The search covers 11 crystals that contain indium, looking for a formation energy of −0.3698 eV/atom with a tolerance of 0.0200 eV/atom. Each candidate is calculated separately with vdW-DF-cx in SIESTA.

For all candidates, the mean atomic mass is available beforehand:

<table>
<tr><th>candidate</th><th>mean atomic mass (u)</th></tr>
<tr><td>GaInS2 (R3m)</td><td>62.17</td></tr>
<tr><td>In5Sn (R32)</td><td>115.47</td></tr>
<tr><td>VInP2I2 (P-6m2)</td><td>80.25</td></tr>
<tr><td>In2Au3SnBi3 (P3m1)</td><td>174.02</td></tr>
<tr><td>Ga2In2SbP3 (Amm2)</td><td>72.97</td></tr>
<tr><td>In6Bi2Sb3P (Cm)</td><td>125.26</td></tr>
<tr><td>GaIn3Sb2As2 (R3m)</td><td>100.94</td></tr>
<tr><td>InSb3Te4Se2 (Cm)</td><td>114.84</td></tr>
<tr><td>GaInBi2 (R-3m)</td><td>150.63</td></tr>
<tr><td>In2Ag3Au3Sn (P3m1)</td><td>140.32</td></tr>
<tr><td>LiInGe (half-Heusler)</td><td>64.80</td></tr>
</table>

For crystals that contain indium, earlier results link a higher mean atomic mass with a higher formation energy in most cases, which indicates where to look next. The first candidate is GaInBi2, with a formation energy of 0.0634 eV/atom. Since the result exceeds the target, the next choice is VInP2I2, whose mean atomic mass of 80.25 u is lower. It yields −0.3819 eV/atom. This is the crystal sought, and the search ends.